The task is to pick, from 11 crystals that contain indium, the one whose electronic permittivity is 10.185 within 0.300. We work through the candidates one by one, using PBEsol in VASP 6.6.1.

The table below lists the band gap of each candidate, taken from earlier calculations.

| candidate | structure | band gap (eV) |
|---|---|---|
| Sc2Al2InN5 | C2/m | 1.7 |
| Al2Ga3InP6 | P-4m2 | 1.3 |
| ScInN2 | Pmc2_1 | 1.7 |
| InH3O3 | P6_3/m | 2.5 |
| Al2InSi3C3N3 | P31m | 2.9 |
| LuInO3 | R-3 | 2.6 |
| Li2ScInO4 | P-3m1 | 2.4 |
| Sc2InBN4 | R-3m | 1.1 |
| AlInB3N5 | Cm | 1.9 |
| AlInCdSe4 | I-4 | 1.4 |
| YInH6O6 | P-6 | 3.0 |

When we look at earlier results for crystals that contain indium, a larger band gap tends to go with a lower electronic permittivity. That gives us a sensible way to choose.

We start with LuInO3. The calculation gives 4.540.

We are below the target, so we go to Sc2InBN4, whose band gap of 1.1 eV is smaller. This gives 10.216.

This lies within the tolerance, so the search ends with this crystal.